Search for a specified formation energy among crystals that contain palladium

The task is to identify which of 13 crystals that contain palladium has a formation energy of −0.398 eV/atom, within 0.030 eV/atom. The formation energy is calculated for one candidate at a time with PBEsol in VASP.

Values of the volume per atom from earlier calculations are available for all candidates and are tabulated below.

| candidate | volume per atom (Å³) |
|---|---|
| PdPtIrSi3 (P4mm) | 13.729 |
| Fe4Co2NiPd (Pmma) | 11.415 |
| SrPd5 (P6/mmm) | 18.071 |
| CoPdSbAs (Pmm2) | 16.658 |
| Cs2Pd3Se4 (Fddd) | 28.308 |
| LiSc3Pd4 (Im-3m) | 16.502 |
| CoPd3Ge2 (Amm2) | 14.388 |
| CuPd2Sn3 (R-3c) | 19.345 |
| MnFe5Co2Pd2 (Amm2) | 11.878 |
| AgPd2Sn (Heusler) | 16.325 |
| MnCo2Pd5 (Pm) | 13.540 |
| Ni2PdPt2 (Cm) | 13.225 |
| PdPtSiGe (Pmn2_1) | 15.383 |

The selection relies on a trend seen in earlier results for crystals that contain palladium: those with a larger volume per atom mostly have a lower formation energy. The initial candidate is CoPdSbAs, which gives −0.283 eV/atom. The result lies above the target, so SrPd5 is taken next because of its larger volume per atom of 18.071 Å³. It gives −0.336 eV/atom. Using a linear estimate from the last two results, the target corresponds to a volume per atom of about 19.724 Å³. CuPd2Sn3 is closest with 19.345 Å³, and its calculation yields −0.387 eV/atom. This is the crystal in question, and no further candidates are examined.